### Tuning the uniaxial stress of GdNi5 (P6/mmm) by strain along [11-20] under uniaxial stress

To establish the strain along [11-20] under uniaxial stress that gives GdNi5 (P6/mmm) a uniaxial stress of -5.939 GPa, within 0.600 GPa, a series of PBEsol calculations is run in the unnamed plane-wave code. Calculations are available only at -3, -1.5, +1.5 and +3 %.

A first calculation at +1.5 % yields 2.699 GPa. Because more stretching needs more tensile stress, a value that is too high points to -1.5 % as the next setting. This run gives -2.948 GPa. The last two results, joined by a straight line, point to about -3.1 %. The nearest available setting is used, at -3 %, and gives -6.148 GPa. The result meets the target of -5.939 GPa within the tolerance, so the search stops after three runs.